# Choosing the share of In replaced by Al that gives In3AsP2 (Cm) a wanted transverse speed of sound

This search concerns In3AsP2 (Cm) and its transverse speed of sound. The target is 4.048 km/s, with a tolerance of 0.080 km/s. The setting to vary is the share of In replaced by Al, and the runs use PET-MAD-S 1.6+D3(BJ) in UPET 0.3.1. The only settings that can be computed are 0, 33.3, 50, 83.3 and 100 %.

We begin with a run at 0 %. This gives 2.375 km/s. The first run was made at a setting at one end of the range, and its value was too low, so only settings on one side remain. The next run therefore uses 50 %, which gives 2.946 km/s. The change was in the right direction. It was too small. A run further on, at 83.3 %, gives 3.546 km/s. The last step moved toward the target but fell short. So the next setting is 100 %, further along. The result is 3.995 km/s. The result falls inside the tolerance. The search is complete.

Here is the complete list of runs described above. They appear in the order in which they were carried out.

| share replaced (%) | transverse speed of sound (km/s) |
|---|---|
| 0 | 2.375 |
| 50 | 2.946 |
| 83.3 | 3.546 |
| 100 | 3.995 |